## Search over biaxial strain in its plane for a target minimum direct gap in WS2 (single layer)

The question addressed here is what biaxial strain in its plane gives WS2 (single layer) a minimum direct gap of 1.92 eV, within 0.02 eV. It is answered by a sequence of PBE calculations in GPAW. Calculations are available only at the following settings: -0.8, 0, +0.8 and +1.6 %.

The first run, at 0 %, gives 1.81 eV. This is below the target. Since a single run does not show which direction to take, a second run is made at +0.8 %. It gives 1.71 eV. Linear estimation from the two latest results suggests a setting of about -0.88 %. The nearest one available, -0.8 %, returns 1.93 eV. This lies within the tolerance around the target of 1.92 eV, and the search ends after three runs.